This example asks at which share of Si replaced by Sn the density of Si (P6_3/mmc) equals 4.2 g/cm³, to within 0.2 g/cm³. We answer it by calculations in UPET 0.3.1 with PET-OMAD-S. Calculations are available only at the following settings: 0, 25, 50, 75 and 100 %.

The search begins at 50 %, where the result is 4.5 g/cm³.
The result is too high, but one run says nothing about the direction. A second run at 75 % gives 5.2 g/cm³.
This takes us further from the target. A run on the other side, at 25 %, gives 3.6 g/cm³.
The results for 25 % and 50 % enclose the target of 4.2 g/cm³. These two settings are neighbours, so there is nothing in between to try, and neither result lies within the tolerance. The closest result is the one for 50 %, namely 4.5 g/cm³. On a straight line between the two, the target corresponds to roughly 42 %.

The following table gathers every run from this section, in the order in which it was performed.

| share replaced (%) | density (g/cm³) |
|---|---|
| 50 | 4.5 |
| 75 | 5.2 |
| 25 | 3.6 |